## Screening of crystals of the Cu3Au type for a target maximum zone-centre phonon frequency without LO shift

Calculations with PBE in VASP 6.6.1 are used to find, among 11 crystals of the Cu3Au type, a crystal whose maximum zone-centre phonon frequency without LO shift equals 336.35 cm⁻¹ to within 7.00 cm⁻¹. Only one candidate is calculated at a time. The candidates are listed below together with their mean atomic masses, which are known in advance.

| candidate | mean atomic mass (u) |
|---|---|
| Ag3Pd | 108 |
| Fe3Si | 49 |
| Ni3Pd | 71 |
| FeCu3 | 62 |
| Li3In | 34 |
| AlMo3 | 79 |
| Au3Pd | 174 |
| Ni3Au | 93 |
| ZnPt3 | 163 |
| AlAg3 | 88 |
| Cu3Pd | 74 |

Among crystals of the Cu3Au type, earlier results indicate that the maximum zone-centre phonon frequency without LO shift is mostly lower where the mean atomic mass is higher. This trend was used in selecting candidates.

The first candidate is Ag3Pd, for which a maximum zone-centre phonon frequency without LO shift of 171.00 cm⁻¹ is obtained. As the value falls short of the target, a candidate with a lower mean atomic mass is chosen, namely Li3In (34 u), which yields 360.56 cm⁻¹. Based on a straight line through the last two values, the target lies at a mean atomic mass of approximately 43 u. The closest candidate not yet calculated is Fe3Si, at 49 u, and its result is 335.60 cm⁻¹. As this value lies within the tolerance of the target, the search among the crystals was concluded with this candidate.